Locating a crystal with a chosen longitudinal speed of sound among crystals that contain gallium

Which of 14 crystals that contain gallium has a longitudinal speed of sound of 5.425 km/s, within 0.090 km/s? We answer this by calculating one candidate at a time with PET-MAD-S 1.6 in UPET.

We already know the mean atomic mass of all candidates, as listed here.

```
candidate    structure  mean atomic mass (u)
AlGa4Bi5           I-4                 135.1
GaInTlSb3         Imm2                 125.7
GaIn2BiSb2          Cm                 125.3
AlGa2As2P         Imm2                  57.9
AlGa2As2N         P3m1                  55.0
Al2Ga3Sb3N2       Imm2                  65.6
Ga2In2SbP3          Pm                  73.0
Ga3In3SbAs5         Cm                  87.5
GaAs         NiAs type                  72.3
AlGa4As3N2         R3m                  55.9
Ga2In2AsN3          Pm                  60.8
Y3GaP4           Pm-3m                  57.5
Ga2InSbAsP      Pmn2_1                  80.3
Al3Ga3Sb5As       P3m1                  81.2
```

Previous results for crystals that contain gallium suggest a rule we can use here: a higher mean atomic mass mostly comes with a lower longitudinal speed of sound. We pick candidates accordingly. Run 1: Ga3In3SbAs5, which gives 4.203 km/s. The result is below the target. We therefore choose a candidate with a lower mean atomic mass, namely AlGa4As3N2 (55.9 u), and obtain 5.529 km/s. Linear estimate from the last two points: a mean atomic mass of about 58.4 u. The closest remaining candidate is AlGa2As2P, at 57.9 u, and it yields 5.362 km/s. This crystal is therefore the one we were looking for, and the search ends after three runs.